Using PBEsol in the unnamed plane-wave code, we calculate the electron–phonon coupling constant of Pt (fcc) at several values of the biaxial strain in the (001) plane until it reaches 0.61, within 0.01. Calculations are available only at -1.2, 0, +1.2 and +2.4 %, so the answer has to be chosen from among these settings.

At 0 %, the first run gives a value of 0.55. The value is below the target, but one run alone does not show the direction, so we try +2.4 % next and obtain 0.64. Drawing a straight line through the last two results, we expect the target near +1.6 %. We therefore run at +1.2 %, the closest available setting, and obtain 0.57. The target of 0.61 lies between the results for +1.2 % and +2.4 %, which are neighbouring settings, yet neither result is within the tolerance. The closer of the two is +2.4 %, with 0.64, and a straight line between the two results reaches the target at about +1.9 %.